Which of the crystals of space group C222 has the wanted maximum zone-centre phonon frequency without LO shift

Which of 15 crystals of space group C222 has a maximum zone-centre phonon frequency without LO shift of 823.07 cm⁻¹, within 20.00 cm⁻¹? The maximum zone-centre phonon frequency without LO shift is calculated for one candidate at a time with PET-OMat-S in UPET.

Before choosing, we collect what is already known. Earlier calculations provide the volume per atom for each candidate:

```json
[
  {"candidate": "Al2SbAs", "volume per atom (Å³)": 26.678},
  {"candidate": "Ti2NbGe6", "volume per atom (Å³)": 16.274},
  {"candidate": "ZnPtSn8", "volume per atom (Å³)": 25.606},
  {"candidate": "Ti2PdSi3", "volume per atom (Å³)": 14.668},
  {"candidate": "ScNb2GaO8", "volume per atom (Å³)": 13.284},
  {"candidate": "TiAl8Pt3", "volume per atom (Å³)": 16.995},
  {"candidate": "Ta2WSi6", "volume per atom (Å³)": 14.327},
  {"candidate": "HfTi2WO8", "volume per atom (Å³)": 12.928},
  {"candidate": "NbW2Si6", "volume per atom (Å³)": 13.984},
  {"candidate": "ZrTaV2Si8", "volume per atom (Å³)": 14.299},
  {"candidate": "ZrHf3O8", "volume per atom (Å³)": 14.255},
  {"candidate": "TiNbSi3Ge", "volume per atom (Å³)": 14.940},
  {"candidate": "NbMo2Ge6", "volume per atom (Å³)": 15.800},
  {"candidate": "In3Ge2BiS8", "volume per atom (Å³)": 22.821},
  {"candidate": "Zr3HfO8", "volume per atom (Å³)": 14.480}
]
```

Earlier results for crystals of space group C222 show that those with a larger volume per atom mostly have a lower maximum zone-centre phonon frequency without LO shift. This rule guides the choice of the next candidate. Candidate 1 is NbW2Si6, with a calculated maximum zone-centre phonon frequency without LO shift of 417.27 cm⁻¹. Too low. Following the rule of thumb, we pick HfTi2WO8, with a smaller volume per atom of 12.928 Å³. The result is 817.59 cm⁻¹. No further crystals need to be checked, because this result is within the tolerance. This crystal is the one that was looked for.